Target for this search: a lattice parameter a of 2.8135 Å, within 0.0300 Å, among 9 crystals of the CsCl type. Candidates are calculated in turn with PBEsol in VASP.

The table gives the known mean atomic mass of every candidate.

```
candidate  mean atomic mass (u)
YCu                       76.23
InSe                      96.90
AlSb                      74.37
LaCu                     101.23
AlCo                      42.96
RuSi                      64.58
ScCu                      54.25
FeCo                      57.39
DyMg                      93.40
```

The choice of candidates draws on earlier results for crystals of the CsCl type, in which those with a higher mean atomic mass mostly show a larger lattice parameter a. A first calculation on LaCu yields 3.5897 Å. Too high. Next is FeCo, whose mean atomic mass of 57.39 u is lower, with a result of 2.7990 Å. With this result the crystal that was looked for has been found.